The task is to find the thickness of a film with (110) faces at which FePd (P4/mmm) has a density of states near the Fermi level of 0.873 states/eV per atom, within 0.010 states/eV per atom. Calculations with PBE, run in GPAW, provide the answer. The available runs cover 3.8, 7.7, 11.5 and 15.3 Å and nothing in between.

The first run, at 15.3 Å, gives 0.817 states/eV per atom.

With the first run at an extreme setting already falling short, the search can move in one direction only. It continues with 7.7 Å and obtains 0.950 states/eV per atom.

The results at 7.7 Å and 15.3 Å bracket the target. A run at 11.5 Å, between them, yields 0.880 states/eV per atom.

This lies close enough to the target to end the search.

All of the runs discussed above are gathered here in the order they were performed.

```
thickness (Å),DOS within 0.2 eV of the Fermi level (states/eV per atom)
15.3,0.817
7.7,0.950
11.5,0.880
```